Locating the biaxial strain in the (0001) plane at which MoTe2 (P6_3/mmc) reaches a target strain normal to the plane

The aim is to find the biaxial strain in the (0001) plane that brings the strain normal to the plane of MoTe2 (P6_3/mmc) to 1.070 %, within 0.100 %. We answer this with rev-vdW-DF2 in VASP. The available settings are limited to -2, -1, +1 and +2 %.

Our starting point is +1 %, with a result of -0.544 %.

So far the result is too low. From physics, a crystal that is stretched in a plane usually gets thinner across it. This points to -2 %, and the run gives 1.038 %.

This value is within the tolerance, which ends the search.